For BiSbS2I2 (Pmn2_1), I look for the strain along [100] under uniaxial stress at which the volume per atom comes to 29.418 Å³, within 0.005 Å³, using PBE+D3(BJ) in the unnamed plane-wave code. The available runs cover 0, +0.5, +1 and +1.5 %, with nothing in between.

At 0 %, the first run comes out at 29.381 Å³. The value so far is too low. Since stretching a crystal usually gives it more volume, I move to +0.5 %, which gives 29.416 Å³. This lies within the tolerance, so I stop the search.